Which of 11 crystals that contain yttrium has an effective electron mass of 0.35 mₑ, within 0.03 mₑ? To answer this, we run AM05 calculations in SIESTA 5.4.2, one candidate at a time. We first relax all structures with PBEsol and then carry out the calculations on them.

The following table shows the minimum direct gap of the candidates, which earlier calculations provide.

| candidate | structure | minimum direct gap (eV) |
|---|---|---|
| Y2ScGaN4 | R-3m | 1.33 |
| KYTi2O6 | I-42m | 2.08 |
| YAlO3 | R32 | 4.66 |
| YSc4In2N7 | R3m | 1.30 |
| YAlO3 | cubic perovskite | 3.43 |
| Y3AlO6 | R3 | 4.75 |
| LaYO3 | P-3m1 | 3.94 |
| YSc2InN4 | Pmm2 | 0.62 |
| YAuO2 | P6_3/mmc | 2.75 |
| YAl2GaN4 | Cm | 2.72 |
| YScAl2N4 | Pmmm | 0.59 |

Among crystals that contain yttrium, a larger minimum direct gap mostly goes with a larger effective electron mass, according to earlier results. This guides which candidate I pick next.

For the first candidate, YScAl2N4, we obtain 0.21 mₑ. Since the last value is too low, the next candidate is Y2ScGaN4, with a larger minimum direct gap of 1.33 eV. We obtain 0.30 mₑ. A straight line through the last two results places the target at a minimum direct gap of about 1.74 eV. Of the remaining candidates, KYTi2O6 comes closest (2.08 eV), and it gives 1.12 mₑ. The search toward the target of 0.35 mₑ ends without a match. Based on the results and the rule I follow, the minimum direct gap should lie between 1.33 eV and 2.08 eV, but none of the candidates I have not yet tried falls there. The closest value belongs to Y2ScGaN4: 0.30 mₑ.